Using GPAW at the LDA level, I search for the number of layers that brings the minimum direct gap of SnO (P4/nmm) to 1.734 eV, with a tolerance of 0.050 eV. The structures used here had been relaxed beforehand with PBE+D3(BJ), a different method. Calculations were feasible at 1, 2, 3 and 4 layers and at no other setting.

I begin at 2 layers, where I find 2.013 eV. The value lies above the target. With only one point I cannot tell the direction, so I try 1 layer next and obtain 3.014 eV. As the last step moved away from the target, the next run is at 3 layers, on the other side. The result is 1.704 eV. This is close enough to 1.734 eV to meet the tolerance, and I stopped there.

The following table collects these runs in the order I made them.

| layers | minimum direct gap (eV) |
|---|---|
| 2 | 2.013 |
| 1 | 3.014 |
| 3 | 1.704 |